Here the question is which crystal among 12 crystals of space group P3m1 reaches a minimum direct gap of 5.375 eV, within 0.200 eV. We calculate the minimum direct gap candidate by candidate with r2SCAN in GPAW. All calculations start from structures that were relaxed with PBEsol in a previous step. We can use the mean atomic mass, which is already known for all candidates, and which the table below lists.

```
candidate   mean atomic mass (u)
Zn4TeSeS2                     67
LuScO3                        54
Zn3Se2S                       64
Zn2HgTeS2                     87
Al3As2P                       44
AlGa3As2P2                    56
CsKHfF6                       52
Al6AsP5                       33
YAgSO                         61
Si3GeO8                       24
Al2SbAs                       63
Ba2NiPtO6                     62
```

The choice of candidates is guided by earlier results for crystals of space group P3m1, in which a higher mean atomic mass mostly comes with a smaller minimum direct gap.

The calculation for LuScO3, our first candidate, yields 4.406 eV. Since we are below the target, the next candidate should have a lower mean atomic mass. We choose Al3As2P, whose mean atomic mass is 44 u, and get 2.713 eV. The result for Al3As2P moved away from the target, against the rule of thumb, so the mean atomic mass is not all that counts. We continue the search. Since we are below the target, the next candidate should have a lower mean atomic mass. We choose Si3GeO8, whose mean atomic mass is 24 u, and get 5.479 eV. The search among the crystals is complete, since this one meets the target of 5.375 eV.